## Picking one of the crystals that contain nitrogen by its mean nearest-neighbour distance

The task is to find which of 11 crystals that contain nitrogen reaches a mean nearest-neighbour distance of 2.269 Å ±0.030 Å. Candidates are run one by one with SevenNet-0+D3(BJ) in SevenNet.

Known mean atomic mass of each candidate:

| candidate | mean atomic mass (u) |
|---|---|
| ZnSiN2 (R-3m) | 30.37 |
| AlGaInN3 (Cc) | 42.26 |
| Si2CN4 (P2_1/m) | 17.74 |
| ZrTiN2Cl2 (Pmm2) | 39.67 |
| Al5Ga3N8 (Pm) | 28.51 |
| AlGaIn2N4 (R3m) | 47.80 |
| YScInN3 (I4mm) | 48.45 |
| Ga3AlN4 (Cm) | 36.52 |
| AlB3N4 (Imm2) | 14.43 |
| Si5GeN8 (F-43m) | 23.22 |
| Zr3N4 (I-43d) | 47.10 |

Going by past results for crystals that contain nitrogen, those with a higher mean atomic mass mostly show a larger mean nearest-neighbour distance, and the candidate is chosen accordingly. I started with ZnSiN2. Its mean nearest-neighbour distance comes out as 1.985 Å. Too low. A higher mean atomic mass should help, so the next candidate is Zr3N4, with a mean atomic mass of 47.10 u. It gives 2.084 Å. Fell short. Next, YScInN3, whose mean atomic mass is higher at 48.45 u, gives 2.277 Å. It matches 2.269 Å, which ends the search after three runs.